**How the electron mean free path at 300 K of MoC (WC type) depends on pressure**

At what pressure does the electron mean free path at 300 K of MoC (WC type) come to 26.9 nm, to within 0.2 nm? I looked for it with r2SCAN, run in the unnamed plane-wave code. The runs are limited to 0, 5, 10, 15 and 20 GPa.

Starting at 0 GPa, I got 22.6 nm.
Since the first run already used a setting at the end of the range, there was nowhere to go but back. Its value had been too low. I moved to 5 GPa. That run gives 23.8 nm.
A straight line through the last two runs reaches the target at about 17.9 GPa. The nearest available setting is 20 GPa, which gives 27.0 nm.
That result meets the target within the tolerance. No further runs are needed.